The task is to find a crystal with a volume per atom of 14.3 Å³, within 0.3 Å³, among 13 crystals that contain chromium. Calculations run one by one with PBE+U in VASP 6.6.1. Known mean atomic mass of each candidate:

```
candidate             mean atomic mass (u)
BaCr3O6 (C2/m)                        38.9
LiCr2AgO4 (P6_3/mmc)                  35.3
CrAgMo3O8 (Cm)                        44.3
LaCrSi2O7 (Cmme)                      32.6
Cr2CdB2O7 (Pmn2_1)                    29.2
MgCrAg2F7 (Imma)                      38.6
CsCrCdF6 (Imma)                       45.7
RbYCrO4 (P4/nmm)                      41.5
MnCr8Co3O16 (P-4m2)                   32.3
BaSrCrO4 (Pna2_1)                     48.7
Cr2GeO5 (Cmc2_1)                      32.1
Li4Cr5O12 (P-3)                       22.8
Ba3MnCrO6 (R-3c)                      55.9
```

Known trend for crystals that contain chromium: mean atomic mass and volume per atom mostly rise together. The choice of candidates follows this.

1. Starting candidate: MgCrAg2F7, with 13.8 Å³.
2. The result is below the target. RbYCrO4 has a higher mean atomic mass (41.5 u) and is tried next. It gives 14.1 Å³.

This is the crystal that was looked for. The search ends here.